Using MACE with MACE-MPA-0+D3(BJ), the formation energy is calculated for one candidate at a time, to find which of 14 crystals of space group Cc has a value of −1.27 eV/atom, within 0.07 eV/atom. The mean nearest-neighbour distance of each candidate is already known from earlier calculations and is listed in the table below.

\begin{tabular}{lr}
\hline
candidate & mean nearest-neighbour distance (Å) \\
\hline
Al3AsP2 & 2.3696 \\
In3SbP2 & 2.5914 \\
TiGeN2O & 1.8099 \\
SiGeN2O & 1.7019 \\
Ga3AsP2 & 2.3726 \\
Al3InAs4 & 2.4680 \\
InCuSeS & 2.3684 \\
GaAl3As4 & 2.4522 \\
SnSeS & 2.4626 \\
AlIn2As3 & 2.5188 \\
GaP3O9 & 1.5543 \\
Zn4Se3S & 2.3916 \\
AlIn2P3 & 2.4309 \\
HfSiN2O & 1.7248 \\
\hline
\end{tabular}

For crystals of space group Cc, previous calculations suggest that a larger mean nearest-neighbour distance usually goes together with a higher formation energy. The search made use of this trend.

For the first candidate, GaAl3As4, the calculated formation energy is −0.40 eV/atom. The result lies above the target, so TiGeN2O is tried next, as its mean nearest-neighbour distance is smaller (1.8099 Å). It gives −1.22 eV/atom. This is within the tolerance of the target, so this crystal is the one that was looked for.